Our goal: tune the strain along [1-100] under uniaxial stress until the minimum direct gap of SrCaO2 (P-6m2) comes to 3.324 eV, to within 0.006 eV. Each run is a PBEsol calculation done in VASP. The settings we can run are -1, 0, +1 and +2 %, and those are the only ones available to us.

At 0 %, our first calculation comes out at 3.291 eV. The value is below the target, and one point doesn't show us the direction. A second run at +2 % gives 3.194 eV. If we draw a straight line through the last two points, it hits the target near -0.7 %. So we run at -1 %, the closest available setting, and get 3.322 eV. Close enough, so no further runs are needed.